One candidate at a time, HSE06@PBE runs in GPAW 26.7.0 look for a crystal among 13 crystals of space group I-4 with a minimum direct gap of 6.47 eV, within 0.20 eV. Before these calculations, the crystal structures had been relaxed with r2SCAN. Known mean atomic mass of the candidates:

```
candidate   mean atomic mass (u)
SiGeSn2O8                  38.84
AlGaAg2Se4                 78.54
Ba2WTeO8                   59.51
Ga2HgTe4                  121.49
Na2HgI4                   107.74
BPO4                       17.63
YAlGa2N4                   38.92
Al2CdSe4                   68.89
KLaZrHfO6                  54.37
SnSiO4                     35.13
SrCaNbGaO6                 38.63
Ga2CdSe4                   81.11
Zr2SiGeO8                  34.26
```

Since a higher mean atomic mass has mostly meant a smaller minimum direct gap for crystals of space group I-4 in earlier results, the next candidate is picked by its mean atomic mass.

1. First up is SnSiO4, at 5.40 eV.
2. The result is too low. Next comes BPO4, whose mean atomic mass is lower (17.63 u). It gives 9.79 eV.
3. A straight line through the two latest results reaches the target at a mean atomic mass of about 30.86 u. Next is Zr2SiGeO8, the closest left at 34.26 u, giving 6.34 eV.

This crystal is the one the search was looking for.